### Finding the strain along [100] under uniaxial stress that gives Mg4Si2GeSnN8 (P1) the volume per atom we want

So, for Mg4Si2GeSnN8 (P1): which strain along [100] under uniaxial stress brings its volume per atom to 11.98 Å³, to within 0.01 Å³? We'll work it out with PBE, using VASP. Keep in mind that the choices are 0, +0.75, +1.5 and +2.25 %. We can't do a run at any other setting.

The first run, at 0 %, gives 11.93 Å³. The value so far is too low, and we know that stretching a crystal usually gives it more volume. That points us to +1.5 %, which gives 12.03 Å³.

A straight line through the last two runs hits the target at about +0.75 %. The nearest setting we can use is +0.75 %, which gives 11.98 Å³. That's within the tolerance of the target, so we can stop here.